For Al5AgS8 (F-43m), we look for the pressure that brings the change in volume per atom to -9.9 %, allowing a tolerance of 0.4 %. Each run is a PBE calculation in GPAW. Calculations can be run only at the settings 3, 6, 9 and 12 GPa.

The first run, at 3 GPa, gives -3.3 %.
Too high at the first, end-of-range setting. That leaves settings on one side only. The next, 6 GPa, gives -6.1 %.
A linear estimate from the last two runs points to about 10.1 GPa. The nearest setting we can use is 9 GPa, and it gives -8.5 %.
Fitting a straight line to the last two points, we expect the target at roughly 10.8 GPa. The closest available choice, 12 GPa, yields -10.6 %.
The search ends without a matching setting. The settings 9 GPa and 12 GPa are neighbours, and the target of -9.9 % lies between their results, but neither result falls within the tolerance. The closer of the two is 12 GPa, with -10.6 %. A straight line between the two results would reach the target at about 11.0 GPa.

The following table gathers every run discussed so far, listed in the order in which they were performed.

```
pressure (GPa)  change in volume (%)
3                               -3.3
6                               -6.1
9                               -8.5
12                             -10.6
```